Which of 12 crystals of space group I4/mmm has a shear modulus of 24.14 GPa, within 5.00 GPa? To answer this, PET-OMat-S calculations in UPET were run for one candidate at a time.

Values of mean nearest-neighbour distance for all candidates were available from earlier calculations and are tabulated below.

| candidate | mean nearest-neighbour distance (Å) |
|---|---|
| MnFe3Pt4 | 2.6985 |
| Sc5In2N7 | 2.2526 |
| TaNi3 | 2.5675 |
| TaAl2Co | 2.7084 |
| Ti2Nb2C3N | 2.1822 |
| ThGa2Ru2 | 2.6289 |
| ZrV2C3 | 2.0601 |
| HoRu2Sn2 | 2.7616 |
| Ti2NiSi6 | 2.4520 |
| LaYB8C4 | 1.7695 |
| CoPd2Si6 | 2.4124 |
| Mn2Co3Pt2 | 2.4796 |

For crystals of space group I4/mmm, earlier results indicated that the shear modulus was mostly lower when the mean nearest-neighbour distance was larger. Candidates were picked on that basis.

The first calculation, for TaNi3, returned 90.28 GPa. Above target, so the search moved to a larger mean nearest-neighbour distance: HoRu2Sn2 (2.7616 Å) gave 22.36 GPa. It matched 24.14 GPa within the tolerance, which identified it as the crystal looked for. The search took two runs.